### Matching a c-axis thermal expansion coefficient at 300 K within crystals of space group P6_3mc

The goal is to find, among 10 crystals of space group P6_3mc, one with a c-axis thermal expansion coefficient at 300 K of 45.88 ×10⁻⁶/K ± 1.00 ×10⁻⁶/K. Each candidate is calculated with PBEsol in VASP. The table lists the Debye temperature of each candidate, taken from earlier calculations.

```json
[
  {"candidate": "SiC", "elastic Debye temperature (K)": 1145},
  {"candidate": "KSnBi", "elastic Debye temperature (K)": 149},
  {"candidate": "HgS", "elastic Debye temperature (K)": 164},
  {"candidate": "CdS", "elastic Debye temperature (K)": 220},
  {"candidate": "KSnP", "elastic Debye temperature (K)": 253},
  {"candidate": "ZnS", "elastic Debye temperature (K)": 356},
  {"candidate": "NaSnP", "elastic Debye temperature (K)": 263},
  {"candidate": "KSnAs", "elastic Debye temperature (K)": 212},
  {"candidate": "NaSnN", "elastic Debye temperature (K)": 335},
  {"candidate": "NaSnAs", "elastic Debye temperature (K)": 219}
]
```

In earlier results for crystals of space group P6_3mc, the c-axis thermal expansion coefficient at 300 K is mostly smaller where the Debye temperature is higher. The search relies on this within these crystals. We start with KSnP. Its c-axis thermal expansion coefficient at 300 K comes out as 26.66 ×10⁻⁶/K. That is too low, so a crystal with a lower Debye temperature comes next: HgS, with a Debye temperature of 164 K. It gives 4.61 ×10⁻⁶/K. HgS goes against the rule of thumb: its result is further from the target, so other factors besides the Debye temperature matter. Since the value is too low, we choose KSnBi, whose Debye temperature is lower at 149 K. The result is 45.88 ×10⁻⁶/K. KSnBi gives 45.88 ×10⁻⁶/K, which meets the target of 45.88 ×10⁻⁶/K. In total this needed three runs.